Looking for the pressure that gives VZn4N4 (P-43m) a mean nearest-neighbour distance of 2.004 Å (within 0.002 Å). Using PET-OMat-S in UPET 0.3.1. We can compute at 0, 2.5, 5 and 10 GPa and at no other settings.

Initial setting 0 GPa. Got 2.015 Å. Value too high at this point. Pressure usually brings the atoms closer together, so we try 5 GPa next. The run gives 1.996 Å. By a straight line through the last two points, the target lies at about 2.9 GPa. The run at 2.5 GPa, the closest setting available, gives 2.005 Å. Close enough to 2.004 Å. Search done after three runs.